Target: an in-plane stress of 0.89 GPa for ZnHgSeS (Pmm2), within 0.20 GPa. Calculations with PBEsol in VASP search over biaxial strain in the (001) plane. Only the settings -3, -1.5, +1.5 and +3 % are available for runs.

Starting at +3 % gives 1.67 GPa.

The current value is too high. As more stretching needs more tensile stress, the search steps to -1.5 % and obtains -0.92 GPa.

A linear estimate from the last two runs puts the target near +1.6 %. The closest setting, +1.5 %, yields 0.88 GPa.

That meets the target of 0.89 GPa within tolerance. The search stops here, after three runs.